**Searching crystals that contain tellurium for a given band gap**

Our goal is to find, among 11 crystals that contain tellurium, a crystal with a band gap of 1.338 eV, to within 0.030 eV. The band gap is calculated with HSE06@PBE in GPAW, one candidate at a time. One thing to keep in mind is that the structures were relaxed with r2SCAN+D3(BJ) before these calculations were done.

The table below gives the mean atomic mass of each candidate, which we know in advance.

```
candidate	mean atomic mass (u)
W2Mo2Te5S3 (Pm)	108
BiSbTe2Se (Cm)	133
SbTeI (P2_1/c)	125
Sb4Te3S3 (P2_1/m)	97
W4TeSe7 (Pm)	118
Al6Te2Se3S (Cm)	57
In8Te2Se3S3 (Cm)	94
Al8Te3Se3S2 (Pm)	56
Al5Ga3Te3Se3S2 (Pm)	64
Ga4TeSe3 (P-3m1)	80
As2Te3 (C2/m)	107
```

Earlier results for crystals that contain tellurium show that those with a higher mean atomic mass mostly have a smaller band gap, and we use this to guide the choice.

We start with Al6Te2Se3S, and its band gap comes out as 1.794 eV.

Too high. In8Te2Se3S3, whose mean atomic mass is 94 u, is higher in mean atomic mass and gives 1.001 eV.

From the last two results, a straight line says we need a mean atomic mass of roughly 78 u. Among the remaining crystals, Ga4TeSe3 is nearest with 80 u. Its result is 1.343 eV.

That matches the target of 1.338 eV, and we can stop after three runs.